**Searching crystals that contain sulfur for a chosen electronic permittivity**

Which of 11 crystals that contain sulfur has an electronic permittivity of 4.398, within 0.200? We calculate the electronic permittivity one candidate at a time with LDA in VASP. For each candidate, the table gives the band gap known from earlier calculations.

```
candidate,structure,band gap (eV)
Al2CS,P3m1,1.6
Li2SO3,Cc,4.7
Li3PSe2S2,Fmm2,2.2
SiS2,I-42d,2.6
K2S,antifluorite,2.3
GeS2,I-42d,2.1
Be3CdSe3S,R3m,2.5
Zn4Se3S,P-43m,1.4
Ca2TeS,P-6m2,2.0
BaS2,C2/c,1.4
Rb2S,antifluorite,1.9
```

For crystals that contain sulfur, earlier results link a larger band gap mostly to a lower electronic permittivity. We pick candidates with this in mind.

The first candidate is Be3CdSe3S, and its electronic permittivity comes out as 6.383. The value lies above the target, so the next candidate has a larger band gap: Li2SO3 at 4.7 eV, giving 2.933. Since the value is too low, we choose SiS2, with a smaller band gap of 2.6 eV, and obtain 5.766. The search uses three runs in total. Its results and its guiding rule narrow the band gap down to the range between 2.6 eV and 4.7 eV. The list of untried candidates contains nothing in that range, so we end the search with SiS2 as the closest case, at 5.766.